**Looking through crystals that contain oxygen for a given Young's modulus**

The question is which of 10 crystals that contain oxygen has a Young's modulus of 102.4 GPa, within 7.0 GPa. The Young's modulus is calculated for one candidate at a time with MACE-MPA-0 in MACE. Earlier calculations provide the volume per atom for all candidates, listed here.

```
candidate,structure,volume per atom (Å³)
Sn2As2O7,P2_1/c,17.720
Li16TaNbP8O,R3,15.972
La3Lu4YO12,Pm,14.377
KYSn2O6,Fm-3m,13.474
Hf2TeSO2,P2_1,16.770
SiGeCSO,Cc,17.144
Sr4HfTiNb2O12,I4/mmm,13.419
MgCd2SnO4,Pmm2,16.610
ThHfSi2O8,I-4m2,12.380
ZrTi5O6,P-6,10.814
```

For crystals that contain oxygen, those whose volume per atom is larger have mostly had a Young's modulus that is lower, according to earlier results. That guides which candidate comes next.

I start with ZrTi5O6, which gives 147.8 GPa. Since the value is too high, a larger volume per atom is needed. ThHfSi2O8 has 12.380 Å³ and gives 180.0 GPa. ThHfSi2O8 does not follow the rule of thumb: its result moved away from the target. So volume per atom is not the whole story. The search goes on. Since the value is too high, a larger volume per atom is needed. La3Lu4YO12 has 14.377 Å³ and gives 177.0 GPa. That is too high, so the next candidate should have a larger volume per atom: Hf2TeSO2, with 16.770 Å³. It gives 98.9 GPa. So this is the crystal that fits the target of 102.4 GPa. The search ends after four runs.